For ZrTiO4 (I-4m2), the biaxial strain in the (001) plane is sought that gives a minimum direct gap of 2.830 eV to within 0.009 eV. Each setting is evaluated with r2SCAN in GPAW 26.7.0. Structural relaxation preceded the calculations and was carried out with PBE. Calculations are available only at -1, 0, +1 and +2 %, so the question can be answered only for these settings.

The search begins at 0 %, where the result is 2.885 eV. A second run at -1 % serves to find the direction, as the first value is too high. This run yields 2.961 eV. Drawing a straight line through the two most recent results puts the target near +0.7 %. The closest setting that can be used, +1 %, yields 2.824 eV. This lies within the tolerance, and the search ends.